The task is to find the share of P replaced by Te at which the lattice parameter a of Na3AlP2 (Ibam) reaches 6.7702 Å, within 0.0080 Å. Calculations with r2SCAN in GPAW 26.7.0 answer it. The search is limited to 0, 6.25, 12.5 and 25 %. Runs cannot be made at any other setting.

First run: at 25 %, the value is 6.9303 Å. The first run used the setting at one end of the range. Its value was too high. Only settings on one side remain. The next run uses 12.5 %. It gives 6.8777 Å. The last step closed part of the gap. Going further, to 0 %, gives 6.7673 Å. Result at 0 %: 6.7673 Å. It meets the target. The search needed three runs. Between the runs, interpolation places exactly 6.7702 Å at roughly 0.33 %.